At what biaxial strain in the (0001) plane does the band gap of WS2 (P6_3/mmc) come to 0.923 eV, within 0.005 eV? Calculations with LDA in GPAW 26.7.0 will settle this. It is worth stating the constraint explicitly: the only settings available for runs are -3, -2, -1 and 0 %.

The first calculation is done at 0 %. It gives 0.822 eV. The first run used a setting at one end of the available range, and its value came out too low. Only settings on one side remain, so the next run uses -2 %. It gives 0.881 eV. From a linear estimate based on the last two runs, the target should lie near -3.4 %. The run at -3 %, as close as the settings allow, gives 0.923 eV. That meets the tolerance, and we can stop after three runs.